The task is to find the biaxial strain in the (0001) plane at which Al5InN6 (P3m1) has a mean nearest-neighbour distance of 1.8946 Å, to within 0.0006 Å. I use r2SCAN in VASP for the runs. The available settings are -3, -2, -1 and 0 %. I cannot run the calculation at any other value.

Starting at 0 %, I get 1.9024 Å. So far the result has been too high. Stretching a crystal usually moves its atoms apart, which is why I chose −1 % for the next run. The result was 1.8988 Å. A linear estimate from the last two runs puts the target near −2.2 %, so I run at −2 %, the closest setting available. It gives 1.8948 Å. That is within the tolerance, so the search stops here.

The following table gives the complete sequence of runs, in the order I ran them.

```
strain (%)  mean nearest-neighbour distance (Å)
0                                        1.9024
−1                                       1.8988
−2                                       1.8948
```